Which of 14 films with (11-20) faces has an ionisation energy of 7.67 eV, within 0.09 eV? The ionisation energy is calculated with PBE in CP2K 2026.2, one candidate at a time. Before these calculations, the structures were relaxed with a different method, LDA. The band gap of each candidate is known from earlier calculations. The values are listed below.

| candidate | crystal structure | film | band gap (eV) |
|---|---|---|---|
| GaInAsN(11-20) | P3m1 | 7.1 Å | 0.3 |
| GaInSb2(11-20) | P3m1 | 6.6 Å | 0.5 |
| CdHgTeS(11-20) | P3m1 | 8.7 Å | 1.2 |
| MgGeO3(11-20) | R-3 | 4.9 Å | 2.8 |
| Ga2AsP(11-20) | R3m | 3.9 Å | 1.7 |
| Zn3Cd2Se2S3(11-20) | R3m | 7.9 Å | 2.1 |
| Al2InBSb4(11-20) | R3m | 10.5 Å | 0.3 |
| Cd3Te2Se(11-20) | P3m1 | 4.5 Å | 2.2 |
| Al2Ga3As2P3(11-20) | R3m | 5.8 Å | 0.3 |
| Al2AsP(11-20) | P3m1 | 5.9 Å | 1.1 |
| GaAlP2(11-20) | P3m1 | 9.6 Å | 1.7 |
| MgSnTeS(11-20) | R3m | 6.1 Å | 1.4 |
| Na2YTlF8(11-20) | – | 8 Å, Tl at the surface | 3.6 |
| MgZn2O3(11-20) | P3m1 | 8.0 Å | 1.8 |

Among films with (11-20) faces, earlier results link a larger band gap to a higher ionisation energy in most cases. This guides the search.

1. GaInSb2(11-20) is calculated first. It gives 4.88 eV.
2. The value falls short of the target. A larger band gap is called for. Na2YTlF8(11-20) has 3.6 eV and gives 7.71 eV.

This is the crystal that was looked for. The search took two runs.